Ag2HgSiTeSe3 (Cm): finding the biaxial strain in the (010) plane for a given band gap

For Ag2HgSiTeSe3 (Cm), which biaxial strain in the (010) plane gives a band gap of 0.89 eV, within 0.01 eV? Each run is an HSE12s calculation in VASP. The crystal structures were relaxed beforehand with a different method, HSE06. The set of possible settings is fixed. It consists of -1.5, -0.75, 0, +0.75 and +1.5 %.

The search begins at 0 %, with a result of 0.86 eV. The result is below the target. To find the direction, a second run is made at +0.75 %. Result: 0.82 eV.

By a linear estimate the target lies near −0.56 %. The nearest setting available is −0.75 %. Result: 0.89 eV. This lies within the tolerance. The search ends.